Among 16 crystals with the rutile structure, we seek one whose maximum zone-centre phonon frequency without LO shift equals 805.8 cm⁻¹ within 20.0 cm⁻¹, evaluating the candidates one after another with PBEsol in VASP 6.6.1.

Earlier calculations provide the volume per atom for every candidate, as summarised below.

```json
[
  {"candidate": "CaCl2", "volume per atom (Å³)": 27.78},
  {"candidate": "HfSe2", "volume per atom (Å³)": 25.25},
  {"candidate": "K2O", "volume per atom (Å³)": 25.40},
  {"candidate": "ZnF2", "volume per atom (Å³)": 11.66},
  {"candidate": "OsO2", "volume per atom (Å³)": 10.64},
  {"candidate": "CaI2", "volume per atom (Å³)": 41.18},
  {"candidate": "CaBr2", "volume per atom (Å³)": 32.78},
  {"candidate": "BeF2", "volume per atom (Å³)": 7.52},
  {"candidate": "OsSe2", "volume per atom (Å³)": 20.08},
  {"candidate": "CaF2", "volume per atom (Å³)": 15.75},
  {"candidate": "SnF2", "volume per atom (Å³)": 18.90},
  {"candidate": "MgF2", "volume per atom (Å³)": 10.89},
  {"candidate": "Ti2N", "volume per atom (Å³)": 12.04},
  {"candidate": "TiO2", "volume per atom (Å³)": 10.35},
  {"candidate": "MgC2", "volume per atom (Å³)": 12.57},
  {"candidate": "PbS2", "volume per atom (Å³)": 26.14}
]
```

Previous results for crystals with the rutile structure suggest that their maximum zone-centre phonon frequency without LO shift mostly falls as the volume per atom rises, being lower where the volume per atom is larger. This relation guided which candidates were tried. We begin with PbS2, which gives 296.9 cm⁻¹. This is too low, so a crystal with a smaller volume per atom comes next: CaF2, whose volume per atom is 15.75 Å³. It gives 429.2 cm⁻¹. To raise the result, we choose a crystal with a smaller volume per atom, TiO2 at 10.35 Å³, which gives 793.7 cm⁻¹. Since this result lies within the tolerance, the crystal is the one sought, and no further candidates were needed.